Calculations with PBEsol in VASP 6.6.1 locate the share of Sr replaced by Ba that brings the lattice parameter c of Sr2ZrO4 (I4/mmm) to 13.18 Å, within 0.03 Å. The computed data cover only the settings 0, 25, 50, 75 and 100 %.

The search starts at 0 %, with 12.68 Å. A value below the target at the outermost setting leaves settings on one side only. The next, 25 %, yields 12.84 Å. A linear estimate places the target at about 78 %. The run at the nearest setting, 75 %, yields 13.16 Å. The target of 13.18 Å is thus met within the tolerance.